## The pressure required for a given mean nearest-neighbour distance of In2AgAu6Pd (P3m1)

The mean nearest-neighbour distance of In2AgAu6Pd (P3m1) depends on the pressure. The setting at which it reaches 2.7431 Å, within 0.0020 Å, is located here by calculations with SevenNet-l3i5 in SevenNet 0.13.0. The available settings are restricted to 0, 1, 2 and 4 GPa, and no intermediate values can be computed.

At 0 GPa, the starting point, the result is 2.7547 Å. The value obtained so far is too high. Since pressure usually brings the atoms closer together, the next run is made at 1 GPa, which gives 2.7443 Å. This value lies within the tolerance, so no further runs are needed.